### Tuning the mean nearest-neighbour distance of AlNi (CsCl type) by pressure

For AlNi (CsCl type), the pressure is sought at which the mean nearest-neighbour distance equals 2.482 Å within a tolerance of 0.002 Å. The calculations use r2SCAN in GPAW 26.7.0. At settings other than 0, 4, 8 and 12 GPa, no runs could be done.

Starting at 12 GPa, one obtains 2.434 Å. It is known that pressure usually brings the atoms closer together. With the current value too low, the search therefore moves to 8 GPa, where the result is 2.448 Å. A linear estimate from the last two results places the target near -1.7 GPa. The run is made at 0 GPa, the closest available setting, and yields 2.482 Å. Since this value satisfies the tolerance, the search terminates after three runs.